For NaF (rock salt), the pressure giving an isotopically pure lattice thermal conductivity at 300 K of 20 W/(m K), to within 1 W/(m K), was sought through a series of calculations with PBEsol in GPAW. The runs were restricted to the following settings: 0, 1.5, 3 and 4.5 GPa.

A first calculation at 0 GPa yielded 15 W/(m K). The first run, at an extreme setting, had fallen short of the target. With only one direction open, 1.5 GPa came next. Its result was 20 W/(m K). This met the tolerance, and the search stopped after two runs.